**Choice of biaxial strain in the (001) plane for a set maximum atomic spin moment of FeNi (P4/mmm)**

The question is at which biaxial strain in the (001) plane the maximum atomic spin moment of FeNi (P4/mmm) reaches 2.45 μB, within 0.01 μB. Calculations with PBE in GPAW answer it. Relaxation of the structures was done separately, with PBEsol. Each run must use one of the settings -4.5, -3, -1.5 and 0 %.

Run one is at −1.5 %. It gives 2.47 μB. The target is lower. With one run only, the way to go is unclear. The next run is at 0 %. It gives 2.53 μB. The step led away from the target. The next run is at −4.5 %. It gives 2.35 μB. The runs at −4.5 % and −1.5 % lie on either side of the target. A run at −3 %, in between, gives 2.41 μB. The settings −3 % and −1.5 % are neighbours among those available. The target of 2.45 μB lies between their results. Neither result is within the tolerance. The closer of the two is −1.5 %, with 2.47 μB. A straight line between the two results reaches the target at about −2.0 %.

The following table records each run described above, from first to last.

\begin{tabular}{lr}
\hline
strain (\%) & max. spin moment of an atom (μB) \\
\hline
-1.5 & 2.47 \\
0 & 2.53 \\
-4.5 & 2.35 \\
-3 & 2.41 \\
\hline
\end{tabular}